# NaYbS2 (R-3m): finding the strain along [0001] under uniaxial stress that gives the wanted mean nearest-neighbour distance

At which strain along [0001] under uniaxial stress does the mean nearest-neighbour distance of NaYbS2 (R-3m) come to 2.721 Å, within 0.001 Å? We run PBEsol calculations in VASP 6.6.1 to find out. At present the workflow accepts just the settings -2, -1, 0, +1 and +2 %.

We begin with a run at 0 %, which gives 2.725 Å. The result so far is too high. Since stretching a crystal usually moves its atoms apart, the search moves to -2 %, which gives 2.717 Å.

The last two runs define a straight line that meets the target at roughly -1.0 %. We take -1 %, the nearest available setting, and obtain 2.721 Å. The result matches 2.721 Å within the tolerance, and the search stops after three runs.